Searching crystals that contain silicon for a target formation energy

Among 11 crystals that contain silicon, one with a formation energy of 0.3661 eV/atom is sought. The tolerance is 0.0800 eV/atom. Candidates are calculated one after the other with SevenNet-0 in SevenNet 0.13.0. Earlier calculations give the mean nearest-neighbour distance of each candidate. The table lists them.

```json
[
  {"candidate": "Si3Sb4", "structure": "Fd-3m", "mean nearest-neighbour distance (Å)": 2.67},
  {"candidate": "Zn2SiO4", "structure": "Cmmm", "mean nearest-neighbour distance (Å)": 1.83},
  {"candidate": "Pd4PtRuSi3", "structure": "Pm", "mean nearest-neighbour distance (Å)": 2.44},
  {"candidate": "ScInSi2O7", "structure": "C2", "mean nearest-neighbour distance (Å)": 1.73},
  {"candidate": "SiGe2SnO8", "structure": "Pmmm", "mean nearest-neighbour distance (Å)": 1.88},
  {"candidate": "SnSiO3", "structure": "R32", "mean nearest-neighbour distance (Å)": 1.91},
  {"candidate": "Si2GeSn3S12", "structure": "P1", "mean nearest-neighbour distance (Å)": 2.24},
  {"candidate": "ZrTiSi4", "structure": "Amm2", "mean nearest-neighbour distance (Å)": 2.55},
  {"candidate": "Si3Ge3N8", "structure": "R3", "mean nearest-neighbour distance (Å)": 1.77},
  {"candidate": "Ti3SiSe8", "structure": "C2/m", "mean nearest-neighbour distance (Å)": 2.49},
  {"candidate": "SiGeSn2", "structure": "Pm", "mean nearest-neighbour distance (Å)": 2.55}
]
```

The candidates are crystals that contain silicon. For such crystals that contain silicon, earlier results link a larger mean nearest-neighbour distance with a higher formation energy in most cases. The choice relies on this link.

A first calculation for Zn2SiO4 gives −1.8295 eV/atom. The result is below the target. So a crystal with a larger mean nearest-neighbour distance comes next: Si3Sb4, at 2.67 Å. It yields 0.3378 eV/atom. This is the crystal sought. The search is complete.